This search finds the biaxial strain in the (0001) plane that brings the minimum direct gap of Al2SbAs (P3m1) to 0.888 eV, with a tolerance of 0.020 eV. All runs were done with G0W0@PBE in ABINIT 10.8.3. Keep in mind that the geometries come from an earlier relaxation with PBEsol. Only the settings -3, -2, -1 and 0 % can be used here, so any value in between has to be judged from these runs.

Starting at 0 %, we obtain 0.841 eV. We began at the edge of the range of settings, and the value fell short. The search can only continue on the remaining side, and the next candidate is -2 %, giving 1.009 eV. The last two runs suggest, by a straight line, a setting of about -0.6 %. At -1 %, the closest available, the result is 0.936 eV. Neither -1 % nor 0 % gives a result within the tolerance, although the target of 0.888 eV falls between them and no setting lies in between. The nearer one is 0 %, with 0.841 eV. Linear interpolation suggests the target would be reached at about -0.5 %.